The question is which pressure gives CsRbPb2I6 (P4/mmm) a lattice parameter a of 5.981 Å, to within 0.020 Å. I answered it with PBEsol calculations in GPAW. Runs are only available at 0, 1.5, 3, 4.5 and 6 GPa.

First run at 0 GPa, result 6.255 Å.

Since pressure usually shortens the lattice parameters and the value so far is too high, 1.5 GPa is the next setting to try. It gives 6.105 Å.

A linear estimate from the last two runs points to about 2.7 GPa, so I ran the nearest setting, 3 GPa: 5.992 Å.

This is within the tolerance, and the search is done.